Our candidates are 13 crystals that contain tantalum. The goal is a density of states near the Fermi level of 0.353 states/eV per atom, within 0.030 states/eV per atom. Each calculation uses PBEsol in VASP 6.6.1 and covers one crystal. We already know the mean nearest-neighbour distance of each candidate from earlier calculations:

| candidate | structure | mean nearest-neighbour distance (Å) |
|---|---|---|
| TaCo4W | F-43m | 2.4589 |
| ZrTaSi | Ima2 | 2.6541 |
| TiTaAl2 | Cmmm | 2.7982 |
| Hf2TaNbC4 | Pmmm | 2.2144 |
| Ta3Te2Se | P-6m2 | 2.7427 |
| TaAlCuPt | F-43m | 2.6792 |
| Ta2AgSb3 | P-4m2 | 2.8264 |
| TiTaW2 | F-43m | 2.7526 |
| LiTa2BiN4 | I-4m2 | 2.1935 |
| TaAl5CuMo | P4/mmm | 2.6732 |
| HfTaSnO6 | Imm2 | 2.1406 |
| Hf2TaC | Imm2 | 2.2867 |
| TaNbW | Amm2 | 2.7737 |

Earlier results for crystals that contain tantalum link the two properties: a larger mean nearest-neighbour distance mostly comes with a higher density of states near the Fermi level. This holds for crystals that contain tantalum, and we use it to guide the choice.

Our first calculation is for TaAl5CuMo. It gives 0.423 states/eV per atom.

The result is too high. We move to a smaller mean nearest-neighbour distance and take ZrTaSi (2.6541 Å). It gives 0.546 states/eV per atom.

This is further from the target than before, even though ZrTaSi was chosen by the rule of thumb. Clearly the mean nearest-neighbour distance is not the only thing that matters. We keep going. We are above the target. So we look for a smaller mean nearest-neighbour distance. TaCo4W, at 2.4589 Å, gives 1.607 states/eV per atom.

For TaCo4W, the value went the wrong way. The rule of thumb did not hold here. The mean nearest-neighbour distance is only part of the story, so we continue. We are above the target. So we look for a smaller mean nearest-neighbour distance. HfTaSnO6, at 2.1406 Å, gives 0.108 states/eV per atom.

The linear estimate from the last two results is a mean nearest-neighbour distance of about 2.1926 Å. LiTa2BiN4, at 2.1935 Å, is the nearest one left. Its result is 0.338 states/eV per atom.

This is the crystal we were looking for.